At what pressure does the band gap of GaAlP2 (P-4m2) reach 2.55 eV, to within 0.01 eV? We answer this with calculations using GLLB-SC in GPAW. Before these calculations, the structures were relaxed with r2SCAN, a different method. Only the settings 0, 1.5, 3 and 4.5 GPa are open to calculation, so the search proceeds over this list alone.

We begin at 0 GPa and obtain 2.62 eV. The value from the first run, made at an extreme setting, is too high. Because no setting lies further out on that side, the search must turn toward the others, and the next run, with 1.5 GPa, gives 2.59 eV. From a linear estimate through the last two runs, the target should lie near 3.5 GPa. The closest setting on offer is 3 GPa, which gives 2.55 eV. The result is within the tolerance of the target, so we stop here, having made three runs.